The question was which of these 12 films with (001) faces has an ionisation energy of 7.0 eV, give or take 0.2 eV. I ran the candidates one by one with r2SCAN in VASP.

The table lists the mean nearest-neighbour distance of every candidate. These values come from earlier calculations.

<table>
<tr><th>candidate</th><th>crystal structure</th><th>film</th><th>mean nearest-neighbour distance (Å)</th></tr>
<tr><td>CsI(001)</td><td>rock salt</td><td>11.7 Å</td><td>3.8710</td></tr>
<tr><td>LiScO2(001)</td><td>P4_12_12</td><td>9.9 Å</td><td>1.9285</td></tr>
<tr><td>NaIO4(001)</td><td>I4_1/a</td><td>8.8 Å</td><td>1.8868</td></tr>
<tr><td>MgC2(001)</td><td>I4/mmm</td><td>11.2 Å</td><td>1.5662</td></tr>
<tr><td>OsS2(001)</td><td>Pa-3</td><td>8.4 Å</td><td>2.2396</td></tr>
<tr><td>InI(001)</td><td>Cmcm</td><td>11.7 Å</td><td>3.1902</td></tr>
<tr><td>SiO2(001)</td><td>rutile</td><td>9.4 Å</td><td>1.7128</td></tr>
<tr><td>TiO2(001)</td><td>P2_1/c</td><td>5.0 Å</td><td>1.8179</td></tr>
<tr><td>ZrO2(001)</td><td>P2_1/c</td><td>7.8 Å</td><td>2.0025</td></tr>
<tr><td>Rb2CuBr2Cl2(001)</td><td>Cmce</td><td>7.1 Å</td><td>2.6061</td></tr>
<tr><td>Ba2PdO3(001)</td><td>Immm</td><td>6.6 Å</td><td>2.2831</td></tr>
<tr><td>Sc2AlN3(001)</td><td>I4/mmm</td><td>19.6 Å</td><td>2.0702</td></tr>
</table>

The choice follows a trend seen for films with (001) faces: where the mean nearest-neighbour distance is larger, the ionisation energy is mostly lower.

First up was Rb2CuBr2Cl2(001). The result was 6.4 eV.

Too low. Next was Ba2PdO3(001), with a smaller mean nearest-neighbour distance of 2.2831 Å. The result was 2.4 eV.

With Ba2PdO3(001) the result moved the wrong way. So mean nearest-neighbour distance isn't the only factor. I continued from there. To bring the result up, a candidate with a smaller mean nearest-neighbour distance is needed. The next calculation is for MgC2(001), with a mean nearest-neighbour distance of 1.5662 Å, and gives 7.0 eV.

This one fits, so I stopped here.